Looking for a change in volume per atom of 1.4 % within 0.1 % among 8 point defects in crystals that contain nickel, calculating one candidate at a time with WC in SIESTA. Below is the distance to the site's neighbours per candidate, as found in earlier calculations.

```
candidate   crystal structure                      defect  mean distance to neighbours (Å)
TiNi2PdSi4                 Pm                      25% Al                           2.6638
NiSb3                    Im-3                      25% Fe                           2.5235
Co3Ni2Cu                P-3m1                    16.7% Fe                           2.4777
NiSnF6                    R-3  Pt-doped, cell of 32 atoms                           1.9703
Co3Ni4Pt               P4/mmm                      25% Cu                           2.5780
NiO                 rock salt                    12.5% Au                           2.3368
SrNi4O8                  R-3m                      25% Co                           1.8793
FeNi                     Fmmm                      25% Cu                           2.4918
```

Among point defects in crystals that contain nickel, a larger distance to the site's neighbours mostly goes with a larger change in volume per atom in earlier results. We use that to guide the choice. Run 1 is Co3Ni2Cu with 16.7% Fe, and the change in volume per atom comes out as 0.6 %. Too low, so we chose Co3Ni4Pt with 25% Cu, with a larger distance to the site's neighbours of 2.5780 Å. It gives 1.0 %. That falls short. Trying a larger distance to the site's neighbours with TiNi2PdSi4 with 25% Al (2.6638 Å) gives 1.4 %. That matches 1.4 % within the tolerance, so this is our crystal.